The lattice parameter c of Ge2Sb2Te5 (Cm) is to be brought to 9.8407 Å, within 0.0060 Å, by adjusting the share of Sb replaced by Bi. Each setting is calculated with PBE using VASP 6.6.1. Calculations are available only at the following settings: 0, 25, 50, 75 and 100 %.

Starting at 50 %, the result is 9.8184 Å.

Too low so far. To find out which way to move, a second run is made at 100 %, and it yields 9.8675 Å.

The last two runs, joined by a straight line, point to about 73 %. The nearest setting that can be used is 75 %, giving 9.8371 Å.

That is close enough to 9.8407 Å, and no further runs are made. In total three runs were needed.